The question is at which biaxial strain in the (0001) plane the mean nearest-neighbour distance of InAs (wurtzite) reaches 2.643 Å, within 0.001 Å. Calculations with PBEsol in VASP 6.6.1 answer it. Runs are available only at -0.5, 0, +0.5 and +1 %.

The first setting is 0 %. It gives 2.635 Å.

The last result was too low. The next setting was chosen on the side indicated by a known effect. That effect is that stretching a crystal usually moves its atoms apart. With +0.5 %, the value is 2.643 Å.

No further runs are needed. The tolerance is met.